The in-plane stress of ThTc2Si2 (I4/mmm) depends on the biaxial strain in the (001) plane. The setting at which it reaches 3.527 GPa, within 0.200 GPa, is located here by calculations with r2SCAN in the unnamed plane-wave code. Only the settings -1.6, -0.8, +0.8 and +1.6 % are accessible to calculation.

A first calculation at -0.8 % yields -0.709 GPa.

At this stage the result is too low. It is known that more stretching needs more tensile stress, and the search therefore moves to +1.6 %, where the value is 3.410 GPa.

The result is thus close enough to the target, and the search is complete after two runs.